The task is to find the biaxial strain in the (11-20) plane at which AlP (wurtzite) has a volume per atom of 19.659 Å³, within 0.060 Å³. The runs use LDA in GPAW. Runs can be made only at -3.6, -2.4, -1.2 and 0 %. Settings in between cannot be run.

The search begins at −3.6 %, with a result of 19.241 Å³.

Because stretching a crystal usually gives it more volume and the current value is too low, the next setting to try is −1.2 %. This yields 19.784 Å³.

The results at −3.6 % and −1.2 % bracket the target. So −2.4 % is next. Result: 19.503 Å³.

Neighbouring settings −2.4 % and −1.2 % bracket the target 19.659 Å³. Both results miss the tolerance. So no available setting works. The nearest result belongs to −1.2 %: 19.784 Å³. Interpolating linearly gives about −1.7 %.